We look for a crystal with an effective hole mass of 1.1 mₑ within 0.1 mₑ among 14 sheets that contain sulfur. Each candidate gets its own r2SCAN+D3(BJ) calculation in VASP 6.6.1. Earlier calculations give the minimum direct gap of each candidate, as the following table lists.

\begin{tabular}{lrr}
\hline
candidate & form & minimum direct gap (eV) \\
\hline
ZrHf2Te2S4 & single layer & 1.432 \\
Mo2TeS3 & single layer & 1.618 \\
WMoTe2S2 & 2 layers & 1.352 \\
Pt2SnSe4S2 & 2 layers & 1.496 \\
TiPt2Se4S2 & 2 layers & 0.642 \\
Ga2SeS & 4 layers & 1.790 \\
ZrHf3Se3S5 & 2 layers & 1.099 \\
ZrHfS4 & single layer & 1.544 \\
Hf2Se3S & 3 layers & 0.958 \\
W2TeSe2S & single layer & 1.579 \\
Cu2SO4 & 2 layers & 2.079 \\
SnS2 & single layer & 2.229 \\
Sb4Te2Se3S & single layer & 1.113 \\
Sn4Se5S3 & 2 layers & 1.207 \\
\hline
\end{tabular}

Earlier results on sheets that contain sulfur guide the search. In that group, crystals whose minimum direct gap is larger mostly have a larger effective hole mass. Ga2SeS comes first. Its effective hole mass is 3.6 mₑ. That is too high, so we take a crystal with a smaller minimum direct gap: Hf2Se3S, with 0.958 eV. It gives 0.2 mₑ. Fitting a straight line to the last two results places the target at a minimum direct gap of about 1.178 eV. Sn4Se5S3, at 1.207 eV, is the closest of those left, and its result is 0.4 mₑ. We need a larger minimum direct gap and take ZrHf2Te2S4, with 1.432 eV. It returns 0.2 mₑ. ZrHf2Te2S4 goes against the rule of thumb and moves away from the target. The minimum direct gap alone does not decide, and we go on. Since the value is too low, we choose Mo2TeS3, with a larger minimum direct gap of 1.618 eV, and obtain 3.5 mₑ. A straight line through the last two results places the target at a minimum direct gap of about 1.483 eV. Among the remaining candidates, Pt2SnSe4S2 comes nearest, with 1.496 eV, and gives 1.1 mₑ. The result satisfies the target 1.1 mₑ, so the search ends here. It takes six runs.